## Searching crystals that contain rhodium for a chosen density

We looked among 10 crystals that contain rhodium for one whose density came to 8.3 g/cm³, within 0.2 g/cm³, calculating one candidate after another with PBEsol in VASP. The table gives the mean atomic mass of each candidate, known in advance.

| candidate | mean atomic mass (u) |
|---|---|
| AlRh (NiAs type) | 64.9 |
| Al2CoRh (P4/mmm) | 54.0 |
| ZrRh3 (Cu3Au type) | 100.0 |
| TiRh (P4/nmm) | 75.4 |
| LiRh (WC type) | 54.9 |
| Li4RhH4 (I4/m) | 15.0 |
| NaLi2Rh3O6 (C2/m) | 36.8 |
| Ba2Sr2RhIrO8 (Amm2) | 62.4 |
| Al3CoRh2 (P-3m1) | 57.6 |
| FeCoPdRh (Pmmm) | 81.0 |

The choice of candidates drew on a pattern seen earlier in crystals that contain rhodium: where the mean atomic mass was higher, the density was mostly higher as well.

1. The search began with Al3CoRh2, which gave 7.6 g/cm³.
2. Since the value was below the target, AlRh was tried next, with a higher mean atomic mass of 64.9 u. The result was 7.8 g/cm³.
3. A linear estimate from the last two results pointed to a mean atomic mass of roughly 83.2 u. The closest candidate left was FeCoPdRh (81.0 u), which gave 10.6 g/cm³.
4. Since the value was above the target, TiRh was tried next, with a lower mean atomic mass of 75.4 u. The result was 8.4 g/cm³.

The match was close enough to 8.3 g/cm³, and the search among the crystals ended with this one.